Here I determine, with PBEsol calculations in the unnamed plane-wave code, the biaxial strain in the (0001) plane at which LaIr3 (R-3m) has an in-plane stress of 3.040 GPa within 0.600 GPa. Only the settings -1.6, -0.8, +0.8 and +1.6 % can be calculated here.

The run at −0.8 % comes first and gives −3.180 GPa. The value so far is too low. Since more stretching needs more tensile stress, I moved to +1.6 %, which gave 5.496 GPa. A linear estimate gives about +0.92 %. The nearest setting to that is +0.8 %, where the result is 2.888 GPa. This result is within the tolerance, which ends the search after three runs.